## Setting the biaxial strain in the (0001) plane to reach a chosen strain normal to the plane in ZrTaSi2 (R-3m)

The aim is to find the biaxial strain in the (0001) plane that gives ZrTaSi2 (R-3m) a strain normal to the plane of −1.10 %, to within 0.20 %. We run calculations with MACE-MPA-0 in MACE to find it. Only the following settings are possible for the runs: -2, -1, +1 and +2 %.

At +2 %, the first run gives −2.17 %. It is known that a crystal that is stretched in a plane usually gets thinner across it. The current value is too low, so the next setting was +1 %. This run gave −1.08 %. This is within the tolerance of the target, so the search ends.